## A target effective hole mass among crystals of four elements

The question is which of 8 crystals of four elements has an effective hole mass of 0.554 mₑ, within 0.030 mₑ. We calculate the effective hole mass with PBEsol in Quantum ESPRESSO 7.5, one candidate at a time.

So before starting, here is the band gap of each candidate, as found in earlier calculations.

| candidate | band gap (eV) |
|---|---|
| Zn5TeSeS3 (C222_1) | 1.31 |
| CaZn2CdO4 (Amm2) | 0.80 |
| Li2TaNbO6 (P4/m) | 2.04 |
| SrAlGeH (P3m1) | 0.50 |
| Si2GeSnO8 (Imm2) | 2.60 |
| BaHf2PbO6 (Pm) | 3.68 |
| Zn2SiSnN4 (Pc) | 1.31 |
| YGa4BN6 (P3m1) | 1.59 |

Among crystals of four elements, a larger band gap has mostly gone with a larger effective hole mass in earlier results, so we can use the band gap as a guide.

1. First we calculate YGa4BN6. The result is 1.137 mₑ.
2. We're over the target, so the next candidate should have a smaller band gap. SrAlGeH has 0.50 eV, and it comes out at 0.583 mₑ.

That meets the target of 0.554 mₑ within the tolerance, so this crystal is the answer. The search took two runs.